For Sc (hcp), the question is which biaxial strain in the (10-10) plane brings the maximum zone-centre phonon frequency without LO shift to 215.3 cm⁻¹, within 1.0 cm⁻¹. Runs with PBEsol in the unnamed plane-wave code settle it. We are restricted to the settings 0, +0.75, +1.5 and +2.25 %, since these are the only ones for which calculations can be run.

At +1.5 %, the starting point, the result is 221.8 cm⁻¹. Since the value is too high and a single run gives no direction, a further run follows at +0.75 %. It gives 228.2 cm⁻¹.

The last two runs, joined by a straight line, point to roughly +2.26 %. At +2.25 %, the nearest available setting, the result is 214.9 cm⁻¹. That is within the tolerance, and the search stops here.